Calculations with G0W0@PBE in VASP are made for one candidate after another, to find which of 11 crystals of space group I-4 has a minimum direct gap of 9.24 eV within 0.30 eV. Structural relaxation had been carried out earlier with r2SCAN, not with the method of these calculations.

The following table lists the mean atomic mass of each candidate, which is already known.

```
candidate  mean atomic mass (u)
Ga2HgSe4                  93.70
Ga4InAs5                  76.83
AlGa4As5                  68.05
BPO4                      17.63
Ga2HgS4                   66.90
BeTeO4                    33.43
BAsO4                     24.95
AlPO4                     20.33
MgAlGaSe4                 62.41
Si4Ge5Sn                  59.42
Ga2HgTe4                 121.49
```

Previous calculations on crystals of space group I-4 show a tendency for the minimum direct gap to be smaller when the mean atomic mass is higher, and this informs the selection.

1. For the first candidate, Ga2HgS4, the minimum direct gap is found to be 2.63 eV.
2. The value lies below the target. The next candidate has a lower mean atomic mass: AlPO4, at 20.33 u, which gives 9.06 eV.

This crystal fulfils the requirement. No further candidates are examined.